## Strain along [11-20] under uniaxial stress needed for a given volume per atom in BaPbS2 (R-3m)

Target: a volume per atom of 28.770 Å³ ± 0.020 Å³ for BaPbS2 (R-3m). Setting varied: strain along [11-20] under uniaxial stress. Method: PET-OMAD-S, run in UPET 0.3.1. The accessible settings are limited to -3, -2, -1 and 0 %.

A first run at 0 % yields 28.864 Å³. -1 % is chosen next, because the value is too high and stretching a crystal usually gives it more volume. It gives 28.767 Å³.

That is within the tolerance. The search stops here, after two runs. Interpolation between the runs puts exactly 28.770 Å³ at about -0.97 %.